The question is at which pressure the elastic constant C11 of C (diamond) reaches 1127.9 GPa, within 3.0 GPa. We answer it with PBEsol calculations in VASP 6.6.1. The settings we can actually compute are 0, 4, 8 and 12 GPa, and no others.

At 0 GPa the result is 1068.8 GPa. The first run used a setting at the end of the range. Its result was too low. Only settings on one side remain. The next run uses 4 GPa. It gives 1089.1 GPa. The linear estimate from the last two runs is about 11.6 GPa. The nearest setting we can use is 12 GPa: 1128.6 GPa. That lands within the tolerance around the target 1127.9 GPa, and we stop.